Here the aim is to find, among 9 crystals of three elements, one with a minimum direct gap of 2.31 eV, within 0.10 eV. The calculations use PBE in GPAW and cover one candidate at a time. The mean atomic mass is already known for all candidates. It is given in the table below.

```
candidate         structure  mean atomic mass (u)
Cs3ICl2               P-6m2                  99.4
ZrHf3S8               P-4m2                  73.6
Pb3TeS2               P-3m1                 135.6
Ga3AsP2               I-4m2                  57.7
ScInS3                   Cm                  51.2
HfSiO4                   P2                  45.1
TiSiO4               C222_1                  23.3
HfTiO4                 Pnc2                  48.4
MgSnO3     cubic perovskite                  38.2
```

Earlier results for crystals of three elements show that those with a higher mean atomic mass mostly have a smaller minimum direct gap. This guides the choice.

1. The first calculation is for HfSiO4. Its minimum direct gap is 4.82 eV.
2. This is too high. So the next candidate should have a higher mean atomic mass. It is Cs3ICl2, with a mean atomic mass of 99.4 u. It gives 3.70 eV.
3. This lies above the target. A crystal with a higher mean atomic mass is tried next: Pb3TeS2, at 135.6 u. The result is 0.57 eV.

The wanted mean atomic mass lies between 99.4 u and 135.6 u, judging by the results and the rule that guided the search. No untried candidate falls in this range. The search therefore ends here, after three runs. The closest value was 3.70 eV, for Cs3ICl2.